Question: which of 16 crystals of space group P3m1 reaches an effective electron mass of 0.58 mₑ, within 0.04 mₑ? Candidates are taken one by one and calculated with PBE in CP2K. The crystal structures were relaxed beforehand with PBEsol, a different method from the one used for these values. Earlier calculations give the following values of minimum direct gap for the candidates.

| candidate | minimum direct gap (eV) |
|---|---|
| Zn5SnS6 | 0.77 |
| La3ScO6 | 3.54 |
| MgZn4O5 | 0.97 |
| Y6AlGaN8 | 1.16 |
| ScBi3O6 | 1.65 |
| LaY3O6 | 4.37 |
| Zn5HgS6 | 1.00 |
| Hf2SiPbO8 | 1.50 |
| Zn6CdHgS8 | 0.91 |
| YGaN2 | 1.17 |
| HfSi2SnO8 | 2.96 |
| Al4GaInSb6 | 0.32 |
| CaZnCd2O4 | 0.51 |
| ZrSi3O8 | 4.73 |
| YAl3In2N6 | 1.65 |
| ZnCd2SeS2 | 0.71 |

Earlier results for crystals of space group P3m1 show that those with a larger minimum direct gap mostly have a larger effective electron mass. This guides the choice of the next candidate. We start with Zn5HgS6. Its effective electron mass comes out as 0.16 mₑ. Below the target. Next is HfSi2SnO8, with a minimum direct gap of 2.96 eV, which is larger. The calculation gives 1.01 mₑ. The result is too high. We move to a crystal with a smaller minimum direct gap, YGaN2 (1.17 eV), which gives 0.14 mₑ. That is below the target, so the next candidate has a larger minimum direct gap: ScBi3O6, at 1.65 eV. It gives 0.72 mₑ. A linear estimate through the last two points gives a minimum direct gap of about 1.53 eV. The remaining crystal closest to that is Hf2SiPbO8, at 1.50 eV. It comes out at 0.56 mₑ. This crystal is the one that was looked for, so the search stops here.